The aim is to find the share of K replaced by Rb that brings the mean nearest-neighbour distance of K3AuO (Pm-3m) to 3.0034 Å, within 0.0070 Å. This is done by a sequence of calculations with MACE-MPA-0 in MACE 0.3.16. The settings open to calculation are restricted to 0, 33.3, 66.7 and 100 %.

The first run, at 33.3 %, gives 2.8833 Å. Because the value is too low and the direction of the required change is not yet known, a second calculation is performed at 0 %. The result is 2.8531 Å. The last step went in the wrong direction, so the next run is made at 66.7 %, on the other side. It gives 2.9291 Å. The last step went in the right direction but not far enough, so the next run is made at 100 %. It gives 3.0015 Å. Since this falls within the tolerance, the search is complete, four runs having been made.

A summary of every run described so far is provided below, with the runs listed in the order in which they were made.

| share replaced (%) | mean nearest-neighbour distance (Å) |
|---|---|
| 33.3 | 2.8833 |
| 0 | 2.8531 |
| 66.7 | 2.9291 |
| 100 | 3.0015 |